At which share of Te replaced by Se does the lattice parameter b of BiSbTe2S (Cm) reach 4.05 Å, to within 0.01 Å? Calculations with PET-OMat-S+D3(BJ) in UPET answer the question. The available runs cover 0, 25, 50, 75 and 100 % and nothing in between.

The first run, at 0 %, gives 4.22 Å.

An extreme setting was tried first, and the result was too high. The settings on the far side of it do not exist, so the search turns to 50 %. This run gives 4.12 Å.

A linear estimate from the last two results points to about 85 %. We run the nearest available setting, 75 %, and get 4.10 Å.

The direction was right, but the step was too short. A run at 100 %, further along, yields 4.04 Å.

This result falls inside the tolerance, and the search stops here.